Goal: find, among 13 crystals of space group Cmcm, a crystal whose linear thermal expansion coefficient at 300 K is within 1.00 ×10⁻⁶/K of 15.02 ×10⁻⁶/K. The linear thermal expansion coefficient at 300 K of each candidate is calculated separately with PBEsol in Quantum ESPRESSO.

The table below lists the Debye temperature of every candidate, taken from earlier calculations.

```json
[
  {"candidate": "VInO4", "elastic Debye temperature (K)": 416},
  {"candidate": "VAlO4", "elastic Debye temperature (K)": 656},
  {"candidate": "ScVO4", "elastic Debye temperature (K)": 525},
  {"candidate": "BaPb", "elastic Debye temperature (K)": 136},
  {"candidate": "YGe", "elastic Debye temperature (K)": 366},
  {"candidate": "BaSi", "elastic Debye temperature (K)": 218},
  {"candidate": "CaSi", "elastic Debye temperature (K)": 473},
  {"candidate": "InBr", "elastic Debye temperature (K)": 144},
  {"candidate": "BaGe", "elastic Debye temperature (K)": 192},
  {"candidate": "InI", "elastic Debye temperature (K)": 142},
  {"candidate": "CaGe", "elastic Debye temperature (K)": 350},
  {"candidate": "SrSi", "elastic Debye temperature (K)": 334},
  {"candidate": "VGaO4", "elastic Debye temperature (K)": 532}
]
```

Among crystals of space group Cmcm, a higher Debye temperature has mostly gone with a smaller linear thermal expansion coefficient at 300 K in earlier results, and the search uses this as a guide.

The first candidate is VGaO4, with a linear thermal expansion coefficient at 300 K of 6.37 ×10⁻⁶/K. Below target, so the search moves to VInO4, with a lower Debye temperature (416 K), and obtains 4.81 ×10⁻⁶/K. Contrary to the rule of thumb, VInO4 lies further from the target than the previous candidate. The Debye temperature evidently does not decide the outcome alone, and the search goes on. Since the value is below the target, the next candidate has a lower Debye temperature: BaSi at 218 K, giving 12.17 ×10⁻⁶/K. From a straight line through the last two points, the target lies at a Debye temperature of about 141 K, so InI, the nearest remaining candidate at 142 K, is next and gives 39.03 ×10⁻⁶/K. Linear estimate from the last two results: a Debye temperature of about 210 K. Nearest remaining candidate: BaGe (192 K). Result: 14.96 ×10⁻⁶/K. With this result the crystal in question is found, after five runs.